## Finding the strain along [0001] under uniaxial stress at which Ti2InN (P6_3/mmc) reaches a target mean nearest-neighbour distance

Calculations with LDA in the unnamed plane-wave code are used to find the strain along [0001] under uniaxial stress at which the mean nearest-neighbour distance of Ti2InN (P6_3/mmc) equals 2.2707 Å to within 0.0010 Å. Within this work, runs are possible at -1.5, 0, +1.5 and +3 % and at no other settings.

At 0 %, the first run yields 2.2762 Å. It is known that stretching a crystal usually moves its atoms apart. With the present value too high, the next run therefore uses −1.5 %, which yields 2.2706 Å. The tolerance is satisfied at this point, which concludes the search. Between the runs, interpolation places exactly 2.2707 Å at about −1.47 %.